### Using pressure to steer InAgO2 (R-3m) toward a chosen band gap

The aim is to find the pressure at which InAgO2 (R-3m) has a band gap of 0.47 eV, to within 0.01 eV. The runs use revPBE in GPAW 26.7.0. The crystal structures had been relaxed with PBEsol before these calculations. The settings available for the runs are 0, 4, 8 and 16 GPa, and no others.

The first run, at 8 GPa, gives 0.51 eV. Since the value is too high and one run cannot tell the direction, we also run at 4 GPa. The result is 0.47 eV. The result matches the target within the tolerance, so we stop here.